Screening crystals of space group P3m1 for a target elastic constant C44

Among 8 crystals of space group P3m1, I'm looking for one whose elastic constant C44 comes to 70 GPa, within 1 GPa. Method: SevenNet-0 in SevenNet 0.13.0, one candidate per run.

For each candidate, the volume per atom from earlier calculations is as follows.

```json
[
  {"candidate": "In2Co2NiAu", "volume per atom (Å³)": 15.2},
  {"candidate": "Al3CoNiRh", "volume per atom (Å³)": 12.5},
  {"candidate": "Li3LaSeC", "volume per atom (Å³)": 16.0},
  {"candidate": "YAlO3", "volume per atom (Å³)": 12.8},
  {"candidate": "Ga3CoCu", "volume per atom (Å³)": 14.5},
  {"candidate": "ScAl4GaN6", "volume per atom (Å³)": 11.4},
  {"candidate": "AlIn2As3", "volume per atom (Å³)": 27.5},
  {"candidate": "Zn3Te2Se", "volume per atom (Å³)": 27.6}
]
```

Guide for the choice: in earlier results for crystals of space group P3m1, those with a larger volume per atom mostly have a lower elastic constant C44. The first run is for Li3LaSeC: 31 GPa. That's too low, so next is a crystal with a smaller volume per atom: ScAl4GaN6, at 11.4 Å³. It gives 70 GPa. That is the one. Finished after two runs.